Search for the biaxial strain in the (010) plane that brings the volume per atom of Cu5Pd (C2/m) to 12.16 Å³, within 0.01 Å³. The values are calculated with MEAM in LAMMPS. Only the following settings are available: -0.8, 0, +0.8 and +1.6 %.

The first run is at −0.8 %. It gives 11.97 Å³.

Because stretching a crystal usually gives it more volume and the current value is too low, the next setting to try is +0.8 %. This yields 12.16 Å³. The tolerance is met. The search stops here.